Aim: find the pressure at which Hf3Nb2N5 (R-3m) has a volume per atom of 10.799 Å³, within 0.020 Å³. Method: PBEsol, run in Quantum ESPRESSO. The choice is restricted to 0, 3, 6 and 12 GPa.

The first run, at 0 GPa, gives 11.008 Å³. 3 GPa is tried next because the value so far is too high and pressure lowers the volume per atom. The result is 10.903 Å³. A straight line through the last two runs reaches the target at about 6.0 GPa. The nearest available setting, 6 GPa, gives 10.803 Å³. The result is within the tolerance. The search is complete after three runs.